**Choosing the biaxial strain in the (001) plane for Ga2O3 (C2/m) to reach a set volume per atom**

The question here is at which biaxial strain in the (001) plane the volume per atom of Ga2O3 (C2/m) reaches 10.757 Å³, within 0.030 Å³. We answer it with PBEsol calculations in Quantum ESPRESSO 7.5. We were able to run the calculations at -1.2, 0, +1.2 and +2.4 %, and at no other settings.

At +2.4 %, the starting point, the result is 10.926 Å³. Because stretching a crystal usually gives it more volume, a result that is too high tells us which side of the range to try next. We therefore choose +1.2 % and obtain 10.744 Å³. The search is therefore complete after two runs.